Among 12 crystals of space group Cm, we look for one with a maximum zone-centre phonon frequency without LO shift of 421 cm⁻¹ ± 30 cm⁻¹. Candidates are calculated one by one with PET-MAD-S 1.6 in UPET. The mean atomic mass of each candidate is already known:

| candidate | mean atomic mass (u) |
|---|---|
| ScAlIn2N4 | 45 |
| YSc3Al2N6 | 30 |
| Ga4In2Sb3N3 | 76 |
| Al3In4BN8 | 41 |
| Ga7Sb3P4 | 70 |
| Sn2Bi2Te5 | 144 |
| GaIn4Sb5 | 114 |
| Zn3Te2S | 81 |
| Al2Ga3InN6 | 38 |
| InBPN | 43 |
| In8AsN7 | 68 |
| Zr2Ti3 | 65 |

Among crystals of space group Cm, a higher mean atomic mass has mostly gone with a lower maximum zone-centre phonon frequency without LO shift in earlier results, and the search uses this.

1. For GaIn4Sb5, the first candidate, the calculated maximum zone-centre phonon frequency without LO shift is 199 cm⁻¹.
2. The value is too low. Moving to a lower mean atomic mass, we take Ga4In2Sb3N3, whose mean atomic mass is 76 u, and obtain 720 cm⁻¹.
3. The last result is above the target, so Zn3Te2S follows, whose mean atomic mass of 81 u is higher. It yields 283 cm⁻¹.

The search is complete without a hit. Its guiding rule, applied to the results, places the mean atomic mass of the wanted crystal between 76 u and 81 u. All untried candidates fall outside this window. The closest value, 283 cm⁻¹, was found for Zn3Te2S.